## Searching among crystals that contain lead for a chosen minimum direct gap

The aim is to find which of 13 crystals that contain lead has a minimum direct gap of 2.790 eV, within 0.080 eV. The minimum direct gap is calculated with MS2 in VASP 6.6.1, one candidate at a time. Before these calculations, all structures were relaxed with PBE. The mean atomic mass is already known for each candidate and is listed in the following table.

<table>
<tr><th>candidate</th><th>structure</th><th>mean atomic mass (u)</th></tr>
<tr><td>Cd5PbTe5Se</td><td>P3m1</td><td>123.9</td></tr>
<tr><td>TiPbS3</td><td>Amm2</td><td>70.2</td></tr>
<tr><td>Pb2SeS</td><td>P3m1</td><td>131.4</td></tr>
<tr><td>TiPbSe3</td><td>Amm2</td><td>98.4</td></tr>
<tr><td>Pb7SeS6</td><td>R3m</td><td>123.0</td></tr>
<tr><td>Mg2Pb4SeS5</td><td>P3m1</td><td>93.1</td></tr>
<tr><td>SnPbO3</td><td>I4/m</td><td>74.8</td></tr>
<tr><td>Ti2GePbO6</td><td>I4mm</td><td>47.2</td></tr>
<tr><td>BaSn2PbO6</td><td>Amm2</td><td>67.8</td></tr>
<tr><td>Sn3Pb4Te7</td><td>C2/m</td><td>148.4</td></tr>
<tr><td>LuTaPb2O6</td><td>R3</td><td>86.6</td></tr>
<tr><td>PbTiO3</td><td>Amm2</td><td>60.6</td></tr>
<tr><td>HfSnPb2O6</td><td>P4/mmm</td><td>80.8</td></tr>
</table>

Earlier results for crystals that contain lead show that those with a higher mean atomic mass mostly have a smaller minimum direct gap. This trend guides the choice of the next candidate. Starting with Sn3Pb4Te7, we obtain 0.336 eV. As the result falls short of the target, we turn to a crystal with a lower mean atomic mass, namely PbTiO3 (60.6 u), which yields 2.705 eV. A straight line through the last two results puts the target at a mean atomic mass of about 57.4 u. Of the crystals left, Ti2GePbO6 comes nearest (47.2 u), and it gives 2.771 eV. The result falls within the tolerance, so this crystal is the one sought, found after three runs.